This section searches for the biaxial strain in the (001) plane that brings the mean nearest-neighbour distance of KCl (rock salt) to 3.08 Å, to within 0.01 Å, using PBE calculations in VASP. Calculations can be run only at the settings -3.6, -2.4, -1.2 and 0 %, so the answer has to be taken from among these values.

A first run is made at 0 %. It gives 3.19 Å. Here the value is too high, and stretching a crystal usually moves its atoms apart. This points to -2.4 % as the next setting, which yields 3.11 Å. Following a straight line through the last two runs, the target lies near -3.3 %. The next run uses -3.6 %, the nearest setting, and gives 3.08 Å. The target, 3.08 Å, is reached within the tolerance, so the search ends.